## A substitution energy to order: picking from gold-doped crystals

One by one, 12 gold-doped crystals can be calculated with PBEsol in VASP 6.6.1. The question is which of them has a substitution energy of 4.083 eV, within 0.200 eV.

Earlier calculations give the distance to the site's neighbours of each candidate, as listed below.

```
candidate   crystal structure                      defect  mean distance to neighbours (Å)
ZnN2O6                   Pa-3  Au-doped, cell of 36 atoms                           2.3405
Cd                        hcp  Au-doped, cell of 36 atoms                           3.0518
PbCl2                    Pnma  Au-doped, cell of 24 atoms                           2.8837
Co2NiS4                spinel  Au-doped, cell of 28 atoms                           2.3331
Zn5SeS4                    Cm  Au-doped, cell of 30 atoms                           2.4381
Mg5ZnO6                  Cmmm  Au-doped, cell of 48 atoms                           2.2759
HfNi2Si2               I4/mmm  Au-doped, cell of 25 atoms                           2.4001
LaZnAgAs2                P3m1  Au-doped, cell of 30 atoms                           2.6135
Ba6Ni5O15                 R32  Au-doped, cell of 26 atoms                           2.0074
Nb3Ir                   Pm-3n  Au-doped, cell of 32 atoms                           2.8966
Zn2Cd4Se5S               P3m1  Au-doped, cell of 36 atoms                           2.5745
Pd6Si2Ge                P-62m  Au-doped, cell of 27 atoms                           2.7817
```

A pattern from earlier results for gold-doped crystals helps here: those whose distance to the site's neighbours is larger mostly have a substitution energy that is lower. We begin with Au-doped Zn5SeS4. Its substitution energy comes out as 2.613 eV. The value is below the target, so the next choice is Au-doped Mg5ZnO6, with a smaller distance to the site's neighbours of 2.2759 Å, and it gives 7.827 eV. A linear estimate from the last two results points to a distance to the site's neighbours near 2.3924 Å. The closest remaining candidate is Au-doped HfNi2Si2, with 2.4001 Å, and its result is 1.564 eV. The last two results, taken along a straight line, suggest a distance to the site's neighbours of about 2.3501 Å. Among the remaining candidates, Au-doped ZnN2O6 with 2.3405 Å lies closest. Its result is 4.002 eV. That is close enough to the target to end the search, after four runs, with this crystal.